Locating the biaxial strain in the (0001) plane at which FeNi4Pt2 (R-3m) reached the desired mean nearest-neighbour distance

For FeNi4Pt2 (R-3m), the aim was to find the biaxial strain in the (0001) plane at which the mean nearest-neighbour distance came to 2.5108 Å, to within 0.0009 Å. This was done by calculations with PET-OMat-S, using UPET 0.3.1. Only the settings -2.4, -1.6, -0.8 and 0 % were open to calculation.

At 0 %, the first calculation yielded 2.5284 Å.
The current result was too high. As stretching a crystal usually moves its atoms apart, the setting was moved to -1.6 %, where the value came out at 2.5184 Å.
A linear estimate from the last two runs placed the target near -2.82 %. The run was made at the nearest available setting, -2.4 %, and gave 2.5102 Å.
Since the value was within the tolerance, the search concluded, having required three runs in all.